### The biaxial strain in the (010) plane at which ZrCu (Cm) reaches a desired mean nearest-neighbour distance

This search asks which biaxial strain in the (010) plane gives ZrCu (Cm) a mean nearest-neighbour distance of 2.6029 Å, to within 0.0010 Å. Each step is a PET-OMAD-S calculation in UPET 0.3.1. Each candidate setting must come from this list: -2, -1, 0, +1 and +2 %.

Starting at 0 %, we get 2.6081 Å. This exceeds the target. A second setting, +2 %, tells us more: it gives 2.5998 Å. A straight line through the last two runs reaches the target at about +1.3 %. The nearest available setting is +1 %, and it gives 2.6036 Å. That meets the target of 2.6029 Å within the tolerance, so no further runs are needed.